I want to find the biaxial strain in the (010) plane at which HfTi2N3 (C2/m) has a volume per atom of 9.93 Å³, within 0.02 Å³. For this I use LDA in SIESTA 5.4.2. The runs I have available cover -1, -0.5, 0, +0.5 and +1 % and nothing in between.

My first calculation is at +1 %. It gives 10.08 Å³. Since the value is too high and stretching a crystal usually gives it more volume, I shift to 0 %. The result there is 9.92 Å³. That meets the target 9.93 Å³ within the tolerance, and I stop.